### Search for the share of Zn replaced by Mg that gives Zn2Ag (P6_3/mmc) the wanted formation energy

For Zn2Ag (P6_3/mmc), the share of Zn replaced by Mg was sought at which the calculated formation energy equals -0.0109 eV/atom within 0.0090 eV/atom. All runs used r2SCAN in the unnamed plane-wave code. Only the settings 0, 25, 50, 75 and 100 % were accessible in the calculations.

The search begins at 50 %, where the result is 0.0183 eV/atom.

Because the value is too high and one point alone gives no direction, the next run is placed at 100 %. It yields 0.1956 eV/atom.

Since the result moved the wrong way, 25 % is tried next, which lies on the other side and gives -0.0053 eV/atom.

Since this is within the tolerance, no further runs are needed, and the search is complete after three runs.